This entry determines the pressure at which Cr (diamond) attains a volume per atom of 15.90 Å³, within a tolerance of 0.03 Å³. The calculations use PBEsol and were run in the unnamed code. The available settings are restricted to -2, -1, 0, 0.3, 0.7, 1.5, 3, 5, 7.5 and 10 GPa, and no intermediate values can be computed.

The search begins at 0 GPa, where the value obtained is 15.70 Å³. The value obtained so far is too low. Since pressure lowers the volume per atom, the next run is made at -1 GPa, which gives 15.84 Å³. Proceeding further in the same direction, the next run is made at -2 GPa. It gives 15.99 Å³. No available setting meets the tolerance. The results for -2 GPa and -1 GPa, which are neighbours, enclose the target of 15.90 Å³, and linear interpolation between them places it at about -1.40 GPa. The nearest result is that of -1 GPa, namely 15.84 Å³.